The density of MoS2 (P6_3/mmc) as a function of biaxial strain in the (0001) plane

Problem: determine the biaxial strain in the (0001) plane that gives MoS2 (P6_3/mmc) a density of 4.90 g/cm³ ± 0.01 g/cm³. Method: MACE-MPA-0+D3(BJ), as run in MACE 0.3.16. For this question, the available settings are 0, +1.2, +2.4 and +3.6 % only.

A first calculation at 0 % gives 4.99 g/cm³. The value so far is too high. Since stretching a crystal usually lowers its density, the next setting is +2.4 %, which gives 4.81 g/cm³. From a linear estimate based on the last two runs, the target should be reached at roughly +1.2 %. The nearest available setting is +1.2 %, so the next run is made there. It gives 4.90 g/cm³. The result lies within the tolerance of the target value, and the search stops after three runs.